## Electron affinity among films with (100) faces

The search looks among 17 films with (100) faces for one with an electron affinity of 4.48 eV ± 0.20 eV. Candidates are calculated one by one with HSE06 in the unnamed plane-wave code. The geometries come from a prior relaxation with r2SCAN. The candidates and their band gaps, as obtained in earlier calculations, are as follows.

| candidate | crystal structure | film | band gap (eV) |
|---|---|---|---|
| MgGa2SiN4(100) | I-42m | 11.4 Å | 1.072 |
| Ba2Sr2P2O(100) | I4/mmm | 4.8 Å | 1.126 |
| ThHfSi2O8(100) | I-4m2 | 3.4 Å | 5.200 |
| ZrTiO4(100) | Pmma | 3.9 Å | 4.546 |
| KLaTiO4(100) | P4/nmm | 5.7 Å | 3.853 |
| RhP2(100) | P2_1/c | 15.8 Å | 0.343 |
| Cu2SnTe3(100) | Imm2 | 4.3 Å | 1.019 |
| YSc4N5(100) | C2/m | 18.8 Å | 1.155 |
| Sr2Ca2BiSbO(100) | I4mm | 4.8 Å | 0.956 |
| Ga2AgAsSe2(100) | I-4m2 | 8.0 Å | 0.405 |
| GaIn4Sb5(100) | I-4m2 | 9.3 Å | 1.171 |
| Sc2GaN3(100) | Cmc2_1 | 16.1 Å | 1.861 |
| Ag2S3(100) | Fdd2 | 6.0 Å | 1.775 |
| Cu2SiTe3(100) | Imm2 | 4.2 Å | 1.511 |
| ZnHg2TeS2(100) | Imm2 | 4.3 Å | 2.506 |
| IrSnSe(100) | P2_1/c | 11.8 Å | 0.507 |
| BeAg2SnSe4(100) | I-4 | 8.8 Å | 1.756 |

Among films with (100) faces, a larger band gap has mostly gone with a smaller electron affinity in earlier results, and the search uses this as a guide.

For Sr2Ca2BiSbO(100), the first candidate, the electron affinity comes out at 2.29 eV. To bring the value up, RhP2(100) is chosen for its smaller band gap of 0.343 eV. It yields 5.20 eV. From a straight line through the last two points, the target lies at a band gap of about 0.495 eV, so IrSnSe(100), the nearest remaining candidate at 0.507 eV, is next and gives 3.82 eV. Too low. Next is Ga2AgAsSe2(100), whose band gap is smaller at 0.405 eV. Result: 4.36 eV. This value matches the target of 4.48 eV within the tolerance, so the search ends with this crystal.